The question: which of 10 crystals that contain gallium has a band gap of 0.8 eV, within 0.1 eV? We calculate the band gap with vdW-DF-cx in Quantum ESPRESSO, one candidate at a time. The crystal structures had been relaxed beforehand, using PBEsol. Each candidate's mean atomic mass is known in advance, and the table lists it.

```
candidate,structure,mean atomic mass (u)
ScGa2InN4,P-42m,44.41
AlGaCu2S4,I-4,44.00
Zr3GaMo3Sn,R3,93.74
Al2GaBN4,Pmm2,23.82
Al3Ga3In2N8,Pm,39.49
Al2GaSbAs2,Imm2,65.88
AlGaInBP4,Cm,43.28
GaBO3,R-3c,25.71
AlGa5N6,P3m1,38.30
GaCu2BS4,I-4,41.98
```

We can use a trend from earlier results. For crystals that contain gallium, the band gap is mostly smaller where the mean atomic mass is higher.

We begin with Zr3GaMo3Sn, which gives 0.0 eV. Below the target, so we choose ScGa2InN4, whose mean atomic mass of 44.41 u is lower, and obtain 1.8 eV. The last two results, joined by a straight line, suggest a mean atomic mass of about 71.82 u. Nearest among the rest is Al2GaSbAs2 with 65.88 u, and it comes out at 1.1 eV. Let's close this search. Our rule and the runs so far tell us the right crystal should sit between 65.88 u and 93.74 u in mean atomic mass. There is no remaining candidate in that interval. Of everything we computed, Al2GaSbAs2 came closest, with 1.1 eV.